## Finding the thickness of a film with (110) faces at which GaAs (zinc blende) reaches a target ionisation energy

The goal is an ionisation energy of 4.911 eV for GaAs (zinc blende), within 0.003 eV, by adjusting the thickness of a film with (110) faces. The runs below were done with PBE in VASP 6.6.1. Of all the settings one might want, only 6.1, 8.1, 10.2 and 12.2 Å can actually be computed.

At 6.1 Å the result is 5.002 eV. The first run used a setting at one end of the range, and its value came out too high. That leaves only the settings on one side, so the next run uses 8.1 Å. It gives 4.954 eV. The result moved toward the target but did not reach it. A run further along, at 10.2 Å, gives 4.911 eV. This result is close enough to 4.911 eV, and the search ends after three runs.